The maximum zone-centre phonon frequency without LO shift of AlIr (CsCl type) is to be brought to 292.94 cm⁻¹, within 1.00 cm⁻¹, by choosing the pressure. PBE calculations in Quantum ESPRESSO are used. Calculations are available only at 0, 2.5, 5 and 10 GPa.

The first run, at 0 GPa, gives 278.30 cm⁻¹. A result that is too low at an extreme setting leaves settings on one side only. The search therefore continued with 2.5 GPa. This run gave 285.52 cm⁻¹.

By a linear estimate, the target lies at about 5.1 GPa. The run is made at 5 GPa, the nearest possible setting. It yields 292.38 cm⁻¹. The value is within the tolerance of the target, so the search stopped.